### Search over pressure for a target volume per atom of ZrHfC2 (R-3m)

Which pressure gives ZrHfC2 (R-3m) a volume per atom of 12.362 Å³, to within 0.030 Å³? This is determined by calculations with SevenNet-l3i5 in SevenNet. Calculations are limited to 0, 2.5, 5 and 10 GPa.

Starting at 0 GPa gives 12.897 Å³.

Pressure lowers the volume per atom. With the value too high, 2.5 GPa is the next setting, and it yields 12.758 Å³.

The last two results, joined by a straight line, reach the target at about 9.6 GPa. At 10 GPa, the nearest available setting, the result is 12.379 Å³.

That meets the target of 12.362 Å³. Search complete.